The question is which of 15 crystals of three elements reaches a formation energy of -1.783 eV/atom, give or take 0.100 eV/atom. Each candidate gets its own PBE+U calculation in VASP.

We start from the mean atomic mass of each candidate, which is already known:

```
candidate  structure  mean atomic mass (u)
GdAgSi2         C2/m                  80.3
Gd4Zn5Ge6     Cmc2_1                  92.8
V2Mn4O13        Fmmm                  27.9
Li2GdIn4        Pnma                  90.1
Gd3Pd4Bi8       Pbam                 171.3
Li7VO6            R3                  14.0
NaCo2F7         C2/c                  27.4
Eu2RuRe3    P6_3/mmc                 160.6
Fe4GeO8          P-1                  32.6
EuFe10W2        Immm                  82.9
Ta2CrO6     P4_2/mnm                  56.7
NaGdCl4          P-1                  53.7
MgCr4O7         C2/c                  28.7
V4Cu2O9        P-3c1                  31.7
Mn5Sb3O14       P31m                  39.3
```

Earlier results for crystals of three elements show that those with a higher mean atomic mass mostly have a higher formation energy. We can use that to guide the choice.

We begin with Gd4Zn5Ge6 and get a formation energy of -0.541 eV/atom.

The value being too high, the search turns to Mn5Sb3O14, which has a lower mean atomic mass (39.3 u). Its calculated value is -1.593 eV/atom.

A linear estimate from the last two runs points to a mean atomic mass of around 29.6 u. So next is MgCr4O7, at 28.7 u, and the result is -2.171 eV/atom.

Fitting a straight line through the last two results, we'd want a mean atomic mass of roughly 35.8 u. Fe4GeO8 comes closest among the rest at 32.6 u. It gives -1.755 eV/atom.

That's within the tolerance of the target, so we have found our crystal.